BaZrO3 (cubic perovskite): pressure required for a given volume per atom

For BaZrO3 (cubic perovskite), the pressure giving a volume per atom of 11.89 Å³, to within 0.20 Å³, was sought through a series of calculations with PBEsol in the unnamed plane-wave code. The available settings were limited to -2, -1, 0, 3, 7, 15, 50 and 100 GPa, and no runs were made at other values.

A first calculation at 0 GPa yielded 14.61 Å³. The result up to this point was too high. Because pressure lowers the volume per atom, the setting was changed to 7 GPa. This gave 14.05 Å³.

A straight line through the last two runs reached the target at about 34.0 GPa. The nearest available setting, 50 GPa, gave 11.98 Å³. This lay within the tolerance, and no further settings were tried.